We determine the share of V replaced by Hf at which VCo (CsCl type) has a net spin moment per atom of 0.67 μB. The tolerance is 0.02 μB. Calculations use PBEsol as implemented in the unnamed plane-wave code. Calculations are available only at 0, 25, 50, 75 and 100 %.

The first run, at 75 %, gives 0.62 μB.

The first value is too low. To learn which way to move, we run at 50 %. This gives 0.74 μB.

The search ends without a setting inside the tolerance. The target, 0.67 μB, falls between the results of the neighbours 50 % and 75 %. Of these, 75 % is closer, at 0.62 μB. A linear estimate places the target at about 65 %.